The task is to find, among 10 crystals that contain gallium, one with a formation energy of -2.92 eV/atom to within 0.10 eV/atom. Candidates are calculated one by one with MACE-MPA-0 in MACE 0.3.16. The following table gives, for each candidate, the volume per atom as found in earlier calculations.

```
candidate         volume per atom (Å³)
GaIn3Sb4 (Cm)                     34.4
AlGaO3 (Cc)                       13.3
ScAl2GaO6 (R3)                     9.8
GaIn3N4 (R3m)                     15.1
AlGa2As2N (Imm2)                  18.5
AlGaCu2S4 (I-4)                   19.0
GaInSbP (Pm)                      28.0
AlGaB2P4 (P-42m)                  15.7
AlGa7P8 (P3m1)                    21.0
AlGa2InAs4 (R3m)                  25.0
```

In earlier results for crystals that contain gallium, those with a larger volume per atom have mostly shown a higher formation energy. The search makes use of this.

The first candidate is AlGaO3, with a formation energy of -2.53 eV/atom. The result exceeds the target. The next candidate is therefore ScAl2GaO6, whose volume per atom is smaller at 9.8 Å³, and it yields -2.97 eV/atom. That result is within the tolerance, and this crystal is therefore the one sought.